# Adjusting share of Ca replaced by Pb to reach a set Grüneisen parameter for Ca (fcc)

Task: find the share of Ca replaced by Pb at which the Grüneisen parameter of Ca (fcc) reaches 2.348, within 0.060. Calculations use PBEsol in VASP. The available settings are limited to 0, 50, 75 and 100 %, and no runs are possible in between.

Starting at 50 %, the result is 1.903. Since the value is too low and one run does not show the trend, the next run is at 0 %. Result: 1.066. A straight line through the last two runs reaches the target at about 77 %. The nearest available setting, 75 %, gives 1.908. The last step went the right way but not far enough. The next run, at 100 %, gives 2.348. This meets the target: at 100 % the value is 2.348, after four runs.